Which of 8 crystals that contain silicon has a minimum direct gap of 2.53 eV, within 0.08 eV? We calculate the minimum direct gap for one candidate at a time, with LDA in the unnamed plane-wave code. We already know the mean nearest-neighbour distance of every candidate from earlier calculations. Here they are.

```
candidate,mean nearest-neighbour distance (Å)
TiSi5N8 (I-4),1.7412
Si3Ge3N8 (Imm2),1.8417
Zr3SiO8 (P4/mmm),2.1170
ZnAl2SiO6 (I4/m),1.7692
SiS2 (I-42d),2.1286
Si11C (R3),2.1437
Si3Ge2 (C2/m),2.3534
Si11Sn (R3),2.3508
```

The choice follows a trend from earlier results for crystals that contain silicon: a larger mean nearest-neighbour distance mostly comes with a smaller minimum direct gap. We start with Zr3SiO8. The result is 0.80 eV. We need a higher value, so we move to a smaller mean nearest-neighbour distance. TiSi5N8 has 1.7412 Å and gives 2.73 eV. We draw a straight line through the last two points. It predicts the target near a mean nearest-neighbour distance of 1.7801 Å. The closest remaining candidate is ZnAl2SiO6 (1.7692 Å). Its result is 1.96 eV. We stop the search after three runs. The results and the rule behind the search say that the wanted crystal should have a mean nearest-neighbour distance between 1.7412 Å and 1.7692 Å. None of the untried candidates lies there. Among the crystals tried, TiSi5N8 comes closest, at 2.73 eV.